This work finds, by PBE calculations with VASP 6.6.1, the biaxial strain in the (100) plane for which the volume per atom of SiGeN2O (Cm) equals 12.62 Å³ to within 0.02 Å³. We considered exclusively the values -2.4, -1.6, -0.8 and 0 %.

Initially, at 0 %, the value is 13.09 Å³. The value so far is too high. Since stretching a crystal usually gives it more volume, the next run uses −0.8 % and gives 12.93 Å³. From a straight line through the two latest results, the target lies near −2.35 %. We use −2.4 %, the closest setting, and obtain 12.62 Å³. Agreement with the target of 12.62 Å³ is within the tolerance, which concludes the search after three runs.